### Reaching a set band gap in RuP2 (Pnnm) by changing the share of Ru replaced by Os

For RuP2 (Pnnm), which share of Ru replaced by Os brings the band gap to 0.48 eV, within 0.02 eV? We calculate it with PBE, using FLEUR MaX-R8.1. Structure relaxation was done first, with PBEsol, and the values here build on those structures. The available runs are at 0, 25, 50, 75 and 100 % only.

At 25 % the result is 0.56 eV.
Too high, and with a single point the direction is unclear. A second run at 50 % gives 0.68 eV.
Drawing a line through the last two points puts the target near 8 %. We take 0 %, the closest option, and get 0.49 eV.
The result matches 0.48 eV within the tolerance, which ends the search after three runs.